### Screening crystals that contain nitrogen for a target minimum direct gap

The question is which of 11 crystals that contain nitrogen reaches a minimum direct gap of 4.33 eV, with a tolerance of 0.10 eV. Candidates are calculated individually with vdW-DF-cx in SIESTA. For each candidate, the mean nearest-neighbour distance from earlier calculations is given below.

| candidate | mean nearest-neighbour distance (Å) |
|---|---|
| Ca3SbN (Pm-3m) | 2.61 |
| Zn4Si2GeSnN8 (P1) | 1.87 |
| Si3N4 (Fd-3m) | 1.82 |
| Si3N4 (P6_3/m) | 1.75 |
| Ca3BiN (Pm-3m) | 2.63 |
| MgGa2GeN4 (I-4) | 1.94 |
| CaInH2N (P-6m2) | 2.21 |
| SnBN2Cl (I-4m2) | 1.81 |
| GaBAsN (P-6m2) | 1.92 |
| ZrZn4Si2GeN8 (P1) | 1.86 |
| Zn2IN (P3m1) | 2.15 |

The candidates are crystals that contain nitrogen. For such crystals that contain nitrogen, earlier results link a larger mean nearest-neighbour distance with a smaller minimum direct gap in most cases. The choice relies on this link.

ZrZn4Si2GeN8 is calculated first and gives 2.93 eV.

The result is too low, so the next candidate has a smaller mean nearest-neighbour distance: Si3N4 (P6_3/m), at 1.75 Å. It gives 4.31 eV.

With this result the target of 4.33 eV is met, and the search stops after two runs.